Calculations with PBE in Quantum ESPRESSO, made for one candidate at a time, are used to identify which of 8 crystals with the spinel structure has an elastic constant C44 of 30.60 GPa, within 3.00 GPa.

Earlier calculations give the formation energy of each candidate, as listed below.

| candidate | formation energy (eV/atom) |
|---|---|
| Y2MgSe4 | -1.718 |
| Y2ZnSe4 | -1.521 |
| ZnAl2O4 | -2.592 |
| Sc2CdO4 | -2.838 |
| CdAl2O4 | -2.402 |
| ZnIn2O4 | -1.506 |
| ZnGa2O4 | -1.751 |
| Al2CdTe4 | -0.388 |

Guided by earlier results for crystals with the spinel structure, in which a higher formation energy mostly came with a lower elastic constant C44, the search picks its candidates accordingly.

The first candidate is ZnAl2O4, with a calculated elastic constant C44 of 135.74 GPa. A higher formation energy is needed after this high result, and Al2CdTe4, at -0.388 eV/atom, is calculated next, giving 30.29 GPa. With this value inside the tolerance, the search is complete after two runs.